Calculations with PBE in SIESTA 5.4.2 are used to establish the pressure that gives GeSb2Te3Se (Imm2) a volume per atom of 30.35 Å³, to within 0.10 Å³. Calculations are available only at the settings 0, 1, 2 and 3 GPa.

The search is begun at 3 GPa, where 29.72 Å³ is found. Because pressure lowers the volume per atom, a value that is too low indicates on which side the search should continue. Accordingly, 1 GPa is tried next, and 31.25 Å³ is obtained. On a straight line through the last two results the target lies near 2.2 GPa. This is approximated by 2 GPa, which gives 30.41 Å³. The tolerance is met, and no further runs are needed. In all, three runs were made.